Given 9 crystals of space group Cm that contain phosphorus, we look for one whose formation energy equals -0.15 eV/atom within 0.01 eV/atom, calculating candidates one by one with PBE+D3(BJ) in SIESTA.

For each candidate, the volume per atom from earlier calculations is:

| candidate | volume per atom (Å³) |
|---|---|
| In7SbAs2P4 | 27.957 |
| Al2Ga2As3P | 22.550 |
| AlGa7SbP7 | 21.522 |
| Al8SbP7 | 21.443 |
| Ga4In4As3P5 | 24.174 |
| Al7SbAs2P4 | 22.266 |
| Ga5InAs5P | 23.692 |
| Ga7SbAs2P4 | 22.405 |
| In3SbAsP | 29.919 |

The choice is guided by a trend seen in earlier results for crystals of space group Cm that contain phosphorus: a larger volume per atom mostly comes with a higher formation energy.

The first candidate is In3SbAsP. Its formation energy comes out as -0.10 eV/atom. The value exceeds the target, so the choice moves to a smaller volume per atom. Ga4In4As3P5 (24.174 Å³) gives -0.25 eV/atom. A straight line through the last two results puts the target at a volume per atom of about 28.004 Å³. Of the remaining candidates, In7SbAs2P4 comes nearest (27.957 Å³). It gives -0.15 eV/atom. The condition is satisfied, and the search is complete after three runs.